We seek the biaxial strain in the (0001) plane at which ZnGeO3 (R-3) has a minimum direct gap of 2.204 eV, to within 0.030 eV. The answer comes from PBEsol calculations run in the unnamed code. No settings other than -2.4, -1.2, 0, +1.2 and +2.4 % can be run.

At -2.4 %, the first calculation gives 2.787 eV. The first run used an extreme setting, and its value was too high. Only settings on one side therefore remain. The next run uses 0 %. It gives 2.534 eV. A linear estimate based on the two most recent runs gives about +3.1 %. The nearest setting available is +2.4 %, and the result there is 2.186 eV. This lies within the tolerance of the target, and the search ends.

For reference, the runs are listed below. The order follows the sequence of the calculations.

```
strain (%),minimum direct gap (eV)
-2.4,2.787
0,2.534
2.4,2.186
```